Using r2SCAN+rVV10 in VASP 6.6.1, I look for the strain along [1-100] under uniaxial stress at which B6O (R-3m) reaches a uniaxial stress of −5.136 GPa, within 0.900 GPa. Available settings: -1.6, -0.8, +0.8 and +1.6 %. Calculations at other settings are not possible.

I start at +1.6 % and obtain 9.135 GPa.

The value so far is too high. Since more stretching needs more tensile stress, I moved to −0.8 %, which gives −4.693 GPa. The search ends at −0.8 %, which gives −4.693 GPa, within the tolerance. It took two runs.